# Tuning the lattice parameter c of Sn2SbCl (R-3m) through the share of Cl replaced by Br

Sought is the share of Cl replaced by Br at which Sn2SbCl (R-3m) has a lattice parameter c of 21.208 Å (within 0.040 Å). Calculations with MACE-MPA-0 in MACE are used for this. Runs can be performed at the following settings only: 0, 25, 50, 75 and 100 %.

The search is started at 75 %, where 21.740 Å results.
This is too high, and with one run it is not yet known which way to go. A second run is made at 50 %, giving 21.574 Å.
The direction was right, but the step was too short. A run further on, at 0 %, gives 21.196 Å.
With this, the target of 21.208 Å is met within the tolerance, and the search is ended.
Between the runs, interpolation gives about 1.6 % for exactly 21.208 Å.